Among 12 crystals of space group I-4, I look for one whose Debye temperature is 880.4 K within 30.0 K. Each candidate gets its own SevenNet-l3i5 calculation in SevenNet.

The table below lists the mean atomic mass of each candidate, which is already known.

| candidate | mean atomic mass (u) |
|---|---|
| Si4PbC5 | 38 |
| AlGaCdTe4 | 103 |
| Sc2CdTe4 | 102 |
| ZrSi4C5 | 26 |
| SiGePb2O8 | 54 |
| Hf2SiGeO8 | 49 |
| AlTlCdTe4 | 122 |
| Si4GeC5 | 25 |
| AlAg2BSe4 | 71 |
| InAg2BS4 | 59 |
| LuYV2O8 | 41 |
| Si4SnC5 | 29 |

For crystals of space group I-4, earlier results link a higher mean atomic mass to a lower value of Debye temperature in most cases. I pick candidates with this in mind.

For ZrSi4C5, the first candidate, the Debye temperature comes out as 709.5 K.

Too low, so I move to a lower mean atomic mass and pick Si4GeC5 (25 u). The result is 864.3 K.

That matches the target of 880.4 K within the tolerance, and I stop after two runs.